### Adjustment of the distance to the site's neighbours of NiPd2PtGe4 (Pm) by variation of the share of Ge replaced by As

For NiPd2PtGe4 (Pm), the share of Ge replaced by As is to be found at which the distance to the site's neighbours comes to 2.5339 Å, with a tolerance of 0.0006 Å. The runs are done with PET-OMAD-S in UPET 0.3.1. The runs are restricted to 0, 6.25, 12.5 and 25 %.

The search is started at 12.5 %, where 2.5352 Å results. This lies above the target. To see which way to go, a second run is made at 25 %, which gives 2.5427 Å.

Since the last step was in the wrong direction, the next run is made at 0 %, where 2.5207 Å is found. Between 0 % and 12.5 % the target is crossed, so 6.25 % is calculated next, with 2.5336 Å as the result. Since the tolerance is satisfied, the search stops at this point, after four runs.